# A target density among crystals that contain titanium

The task is to identify which of 13 crystals that contain titanium reaches a density of 5.592 g/cm³ within 0.200 g/cm³. Calculations with LDA in VASP treat one candidate at a time. The mean atomic mass of each candidate is already known and is listed below.

```
candidate          mean atomic mass (u)
ZrTiN2 (P4/mmm)                    41.8
ZrTiSi4 (Amm2)                     41.9
TiBrN (Pmmn)                       47.3
TiTa2NbC4 (Cmmm)                   68.8
Ti2TaMoSi4 (Pmm2)                  60.6
Ti2CN (Pnnm)                       30.4
TiRu2MoN2 (P4mm)                   62.3
Mg2Ti3SnO10 (Cm)                   29.4
Ti5CN4 (R-3m)                      30.7
HfTiPb2O6 (P4mm)                   73.7
BaCaHfTiO6 (I-4)                   50.0
Ti2N (I4_1/amd)                    36.6
Ti2SiGe (Pmmm)                     49.1
```

Earlier results for crystals that contain titanium show that those with a higher mean atomic mass mostly have a higher density. This guides the choice of candidates.

The first candidate is HfTiPb2O6, with a density of 9.466 g/cm³.

To bring the value down, the next candidate is TiBrN, with a lower mean atomic mass of 47.3 u. Its result is 4.529 g/cm³.

A linear estimate from the last two results puts the target near a mean atomic mass of 53.0 u. The nearest remaining candidate is BaCaHfTiO6 (50.0 u), which yields 6.699 g/cm³.

A straight line through the last two results places the target at a mean atomic mass of about 48.6 u. Of the remaining candidates, Ti2SiGe comes closest with 49.1 u, and it gives 5.608 g/cm³.

The crystal therefore meets the requirement, and no further candidate is examined.